**Finding the biaxial strain in the (001) plane that gives MgZnO2 (Cm) a target mean nearest-neighbour distance**

Using PET-OMat-S+D3(BJ) in UPET, we looked for the biaxial strain in the (001) plane at which the mean nearest-neighbour distance of MgZnO2 (Cm) equals 1.9930 Å to within 0.0020 Å. The settings open to us are -3, -1.5, 0, +1.5 and +3 %, and no runs are possible in between.

The first run, at +1.5 %, gives 1.9837 Å.

Our current value is too low. Physics points the way here: stretching a crystal usually moves its atoms apart. Following that, we moved to +3 % and obtained 1.9919 Å. That is close enough to the target of 1.9930 Å, and no further runs are needed.